## A target linear thermal expansion coefficient at 300 K among crystals with the half-Heusler structure that contain antimony

This entry looks for a linear thermal expansion coefficient at 300 K of 6.7 ×10⁻⁶/K, to within 0.2 ×10⁻⁶/K, among 10 crystals with the half-Heusler structure that contain antimony, calculating one candidate at a time with PET-OMAD-S in UPET 0.3.1. Earlier calculations already give the bulk modulus of every candidate, listed below.

```
candidate  bulk modulus (GPa)
ScPdSb                    101
ScPtSb                    110
TaRuSb                    192
MgCuSb                     68
ZrRuSb                    131
YPtSb                     105
NbRuSb                    167
TiRhSb                    135
ScNiSb                    108
LuNiSb                    107
```

For crystals with the half-Heusler structure that contain antimony, past results show a higher bulk modulus usually together with a smaller linear thermal expansion coefficient at 300 K. Candidates are picked accordingly.

ZrRuSb is calculated first and gives 8.1 ×10⁻⁶/K.

The result lies above the target, so the search moves to a higher bulk modulus. TiRhSb, at 135 GPa, gives 8.8 ×10⁻⁶/K.

The result for TiRhSb moved away from the target, against the rule of thumb, so bulk modulus is not all that counts. The search goes on. With the value too high, NbRuSb comes next for its higher bulk modulus of 167 GPa, and it gives 6.8 ×10⁻⁶/K.

Found it. This crystal meets the tolerance after three runs.